At which biaxial strain in the (0001) plane does the band gap of Ga8Se7S (P3m1) come to 1.552 eV, within 0.030 eV? This was determined from HSE06@PBE calculations performed in GPAW 26.7.0. All calculations were carried out on structures relaxed beforehand with PBE+D3(BJ). Runs are available at -3.6, -2.4, -1.2 and 0 % and at no other settings.

We began at -2.4 %, which yielded 1.930 eV. The result lies above the target. To establish the trend, a second point was calculated at -1.2 %, giving 1.810 eV. Since the step did not go far enough, the next point was taken beyond it, at 0 %, giving 1.534 eV. The result is within the tolerance, and no further runs were needed. In total the search took three runs. An interpolation between the runs indicates that 1.552 eV itself would be obtained at roughly -0.08 %.